You want to know which of 12 crystals that contain germanium comes to a minimum direct gap of 4.98 eV, give or take 0.08 eV. I work through them one at a time with r2SCAN+D3(BJ) in VASP. The table below lists the formation energy of each candidate from earlier calculations.

| candidate | formation energy (eV/atom) |
|---|---|
| GeSn3Se8 (P-3m1) | -0.361 |
| GeS2 (P3_121) | -0.382 |
| MgGeAs2 (Pna2_1) | -0.346 |
| Ge3Se2S4 (P-1) | -0.288 |
| GeSeS (C2/m) | -0.250 |
| Si3GeO8 (I-42m) | -2.540 |
| SiGe3 (P3m1) | 0.022 |
| La2GeCl2 (R-3m) | -2.001 |
| GeSnTeSe (P-6m2) | -0.144 |
| GePbP2 (P3m1) | 0.081 |
| GeSnSe3S (P3m1) | -0.324 |
| Ga2Ge4O11 (P-1) | -1.850 |

Earlier results for crystals that contain germanium show that those with a higher formation energy mostly have a smaller minimum direct gap, and I use that to guide the choice.

I start with GeSnSe3S, which gives 0.79 eV.

That is too low, so I take a crystal with a lower formation energy next: Si3GeO8, whose formation energy is -2.540 eV/atom. It gives 4.96 eV.

This lies within the tolerance, so the search ends with this crystal after two runs.